At which pressure does the mean nearest-neighbour distance of Mg3Cd3Sb4 (P-42m) come to 2.757 Å, within 0.005 Å? This is determined below with PBEsol in GPAW. The settings considered here are restricted to 0, 1.5, 3 and 6 GPa.

The first run, at 1.5 GPa, yields 2.828 Å. It is known that pressure usually brings the atoms closer together. With the current value too high, the calculation was therefore repeated at 3 GPa, which yielded 2.800 Å.

From a straight line through the two most recent results, the target is expected at about 5.3 GPa. The run is made at 6 GPa, the nearest available setting, and gives 2.754 Å. The result is therefore sufficiently close to the target of 2.757 Å, and no further runs were needed.